We look among 14 crystals that contain magnesium for one with a formation energy of -0.70 eV/atom, within 0.05 eV/atom. Each candidate is calculated separately with PBEsol in Quantum ESPRESSO.

Previous calculations have already given the mean nearest-neighbour distance of all candidates, summarised below.

| candidate | mean nearest-neighbour distance (Å) |
|---|---|
| Mg2C (antifluorite) | 2.35 |
| Mg2Nb (Fddd) | 2.78 |
| MgHgSe2 (P6_3mc) | 2.60 |
| MgZn3S4 (P3m1) | 2.33 |
| MgMn3Se4 (P-4m2) | 2.48 |
| MgIn3 (Cmmm) | 3.21 |
| MgZn8CdSe10 (Pm) | 2.45 |
| K2Mg2SbP (Imma) | 2.95 |
| Mg2Cd2TeSeS2 (Amm2) | 2.53 |
| Li2Mg (cubic Laves) | 2.91 |
| Mg3CdO4 (P-43m) | 2.01 |
| MgHg4Te4Se (R3m) | 2.76 |
| MgCdAsI (R3m) | 2.63 |
| Mg3AsP (Cmme) | 2.61 |

Previous results for crystals that contain magnesium indicate that the formation energy is mostly higher when the mean nearest-neighbour distance is larger. That helps us choose among the candidates.

Our first candidate, MgZn3S4, gives -0.96 eV/atom.

With the value too low, the next choice is MgZn8CdSe10, which has a larger mean nearest-neighbour distance of 2.45 Å and gives -0.69 eV/atom.

That makes it the crystal we set out to find.